We seek the biaxial strain in the (110) plane at which AlBN2 (P-4m2) has an in-plane stress of -8.3 GPa, to within 1.0 GPa, and we use PET-OMat-S in UPET to find it. Our calculations admit no settings other than -3, -1.5, +1.5 and +3 %.

At -3 %, the starting point, the calculation yields -16.3 GPa. So far the value is too low. Given that more stretching needs more tensile stress, the search turns to -1.5 %, where the calculation yields -7.9 GPa. With this value inside the tolerance, the search stops. It takes two runs in all.